Which share of N replaced by As gives GaN (zinc blende) the right density

At which share of N replaced by As does GaN (zinc blende) reach a density of 6.094 g/cm³, within 0.040 g/cm³? We answer that by running r2SCAN calculations in VASP. Keep in mind that the choices are 0, 25, 50, 75 and 100 %. We can't do a run at any other setting.

The first run, at 25 %, gives 5.914 g/cm³. The value is below the target, but one run doesn't tell us which way to move. At 0 % we get 6.074 g/cm³. This result meets the target within the tolerance, and with two runs made, we're finished.